**Data for RuSi (P2_13): minimum optical phonon frequency against biaxial strain in the (001) plane**

The biaxial strain in the (001) plane at which the minimum optical phonon frequency of RuSi (P2_13) comes to 158.3 cm⁻¹, within 0.5 cm⁻¹, is sought. Calculations were performed with PBEsol in VASP 6.6.1. No settings other than 0, +1, +2 and +3 % were considered in the calculations.

First, a run at 0 % is performed, giving 163.3 cm⁻¹. A value that was too high was obtained in the first run, which used one of the two extreme settings. The remaining candidates all lay on one side, and +1 % was taken next. The result was 161.1 cm⁻¹.

By a linear estimate from the last two runs, the target lies at about +2.3 %. The run is made at the nearest available setting, +2 %, and gives 158.0 cm⁻¹. The deviation from the target is within the tolerance. The search was therefore closed.

In the table below, the runs described above are given in chronological order.

```
strain (%),min. optical phonon at Γ (cm⁻¹)
0,163.3
1,161.1
2,158.0
```